Adjusting the biaxial strain in the (110) plane to set the volume per atom of LiCl (rock salt)

The question here is which biaxial strain in the (110) plane brings the volume per atom of LiCl (rock salt) to 16.829 Å³ within 0.030 Å³, and we address it with PET-OMAD-S in UPET. Because the runs could be performed only at 0, +0.8, +1.6 and +2.4 %, the search for the wanted value is restricted to these settings.

At +0.8 %, the initial run gives 16.428 Å³. The value so far was too low. Because stretching a crystal usually gives it more volume, the next run used +2.4 %, which gave 16.835 Å³. This meets the target of 16.829 Å³ within the tolerance, and the search stops. Interpolated between the calculated settings, the point giving exactly 16.829 Å³ lies at about +2.376 %.